At which pressure does YCl3 (P6_3/m) reach a minimum direct gap of 5.614 eV, to within 0.008 eV? This is settled by HSE06@PBE calculations run in GPAW 26.7.0. The geometries used here come from an earlier relaxation with r2SCAN. We can run at 0, 1, 2 and 3 GPa, with nothing in between.

First run at 0 GPa: 5.448 eV. Since the opening run already used the extreme setting and fell short, the search can only move one way from here. Running 2 GPa next: 5.585 eV. Going further in the same direction, to 3 GPa, gives 5.610 eV, since the last step did not go far enough. Close enough to 5.614 eV. Done after three runs.